Using PBEsol in SIESTA 5.4.2, we calculated the formation energy of one candidate at a time, looking among 15 crystals of four elements for a value of -0.933 eV/atom within 0.090 eV/atom.

From earlier calculations, the mean nearest-neighbour distance was available for all candidates, as shown here.

<table>
<tr><th>candidate</th><th>structure</th><th>mean nearest-neighbour distance (Å)</th></tr>
<tr><td>Ba2TaBiO6</td><td>C2/m</td><td>2.163</td></tr>
<tr><td>TaNbS2F4</td><td>P4/mmm</td><td>2.098</td></tr>
<tr><td>LaFe2SbO6</td><td>R3</td><td>1.993</td></tr>
<tr><td>MgSc4CdO8</td><td>F-43m</td><td>2.090</td></tr>
<tr><td>Cd2SnPb2Te5</td><td>R3m</td><td>3.104</td></tr>
<tr><td>RbKWCl6</td><td>F-43m</td><td>2.607</td></tr>
<tr><td>RbKNb2O6</td><td>I4mm</td><td>2.111</td></tr>
<tr><td>Ti6AlBSb</td><td>P-6</td><td>2.532</td></tr>
<tr><td>Zn3CdSe2S2</td><td>R3m</td><td>2.398</td></tr>
<tr><td>TaNbP2O10</td><td>P4mm</td><td>1.624</td></tr>
<tr><td>HgPbTeS</td><td>P4/mmm</td><td>2.921</td></tr>
<tr><td>Zn2Cd2HgS5</td><td>Cm</td><td>2.421</td></tr>
<tr><td>TiMo2SnSe8</td><td>C2/m</td><td>2.559</td></tr>
<tr><td>BaNa2NCl</td><td>P4/mmm</td><td>2.614</td></tr>
<tr><td>Zr3HfCr2N6</td><td>P-3m1</td><td>2.191</td></tr>
</table>

Among crystals of four elements, earlier results showed that the formation energy was mostly higher where the mean nearest-neighbour distance was larger. The search followed this trend.

The first candidate was Ba2TaBiO6, whose formation energy came out as -2.704 eV/atom. The value lay below the target, so the search moved to a larger mean nearest-neighbour distance. For HgPbTeS, with 2.921 Å, the calculation gave -0.368 eV/atom. A straight line through the last two results put the target at a mean nearest-neighbour distance of about 2.738 Å. Of the remaining candidates, BaNa2NCl came nearest, at 2.614 Å, and gave -0.933 eV/atom. At -0.933 eV/atom, the result for BaNa2NCl met the target, and three runs had been needed in all.